A screen of crystals that contain aluminium by formation energy

To find a crystal with a formation energy of -0.181 eV/atom, within 0.030 eV/atom, candidates from a set of 8 crystals that contain aluminium are calculated one by one. The calculations use LDA in CP2K. Earlier calculations give the volume per atom for every candidate, as shown in the following table.

```
candidate     structure  volume per atom (Å³)
AlGaIn2S6            R3                19.303
AlGaIn2AsP3        Amm2                22.847
AlIn3AsN3            Pm                16.461
ScAlO3              R-3                 9.723
AlSbTeSe2           R3m                24.970
AlGa2InSb3As         Cm                27.825
AlSb2P3           I-4m2                24.377
AlInSbP            Pmm2                26.309
```

The choice of candidates is guided by earlier results for crystals that contain aluminium. In these, a larger volume per atom has mostly come with a higher formation energy.

1. First, AlSbTeSe2 is calculated. Its formation energy is -0.382 eV/atom.
2. The last result is too low, so a crystal with a larger volume per atom is next: AlInSbP, whose volume per atom is 26.309 Å³. It gives -0.225 eV/atom.
3. Drawing a straight line through the last two points gives a volume per atom of roughly 26.684 Å³ for the target, and the nearest remaining candidate, AlGa2InSb3As (27.825 Å³), yields -0.172 eV/atom.

It matches the target of -0.181 eV/atom, so the search ends here.